**Tuning the band gap of SiGe (zinc blende) by thickness of a hydrogen-capped film with (110) faces**

The question addressed here is at which thickness of a hydrogen-capped film with (110) faces the band gap of SiGe (zinc blende) comes to 1.46 eV within 0.05 eV. Calculations with LAK in VASP 6.6.1 provide the answer. The crystal structures were relaxed beforehand with PBEsol. Runs can be carried out at 3.9, 9.8, 15.7 and 21.5 Å, and at no other setting.

Starting at 3.9 Å, the calculation returns 2.71 eV. The value from the first run, made at the end of the available range, is too high. The search accordingly moves to the settings that remain on one side, beginning with 9.8 Å, which gives 1.67 eV. Continuing in the same direction, the next run at 15.7 Å gives 1.45 eV. This value lies within the tolerance of the target, so the search stops here.